For GeN2 (Pa-3), the band gap should be 3.62 eV, within 0.02 eV. Which biaxial strain in the (001) plane gives this? RS-DDH calculations in VASP 6.6.1 are used to find out. All structures had been relaxed with r2SCAN first. That is a different method from the one used here. Runs are possible only at 0, +0.5, +1 and +1.5 %.

At +0.5 %, the first run gives 3.70 eV.

Too high, and one run gives no direction. A second run follows at +1 %. It gives 3.58 eV. No setting meets the target. The settings +0.5 % and +1 % are neighbours, and 3.62 eV lies between their results. Neither is close enough. The nearest is +1 %, which gives 3.58 eV. Linear interpolation puts the target at about +0.83 %.